## Minimum direct gap across crystals that contain aluminium and choice of a crystal with the wanted value

Among 14 crystals that contain aluminium, one with a minimum direct gap of 1.3 eV to within 0.2 eV was sought. Candidates were calculated one at a time with mBJ in VASP 6.6.1. Prior to computing the properties, each structure was relaxed with r2SCAN. For each candidate, the known mean atomic mass is given in the following table.

```
candidate           mean atomic mass (u)
MgAlInTe2S2 (C2)                   69.35
La2Y2Al2O9 (P3m1)                  43.57
AlGa3In2As6 (Cm)                   76.28
La2AlBiO6 (P-6m2)                  60.98
Zn2AlAuTe4 (I-42m)                108.14
AlBN2 (P3m1)                       16.45
Rb2KAlF6 (Fm-3m)                   35.10
SrAl2SnO6 (I-42m)                  35.63
YScAlN3 (Imm2)                     33.81
AlGa2As3 (Cm)                      65.20
Al2O3 (Ia-3)                       20.39
Ga3AlAs4 (P-43m)                   66.98
YSc3Al2N6 (Pmm2)                   30.15
Hf2Al2O7 (C2/m)                    47.54
```

The choice of candidates was guided by earlier results for crystals that contain aluminium, in which those with a higher mean atomic mass mostly show a smaller minimum direct gap. The search opens with La2AlBiO6, whose minimum direct gap comes out at 3.5 eV. Too high. A crystal with a higher mean atomic mass is chosen, AlGa3In2As6 (76.28 u), and gives 1.2 eV. The search stops with AlGa3In2As6, which gives 1.2 eV and so meets the target.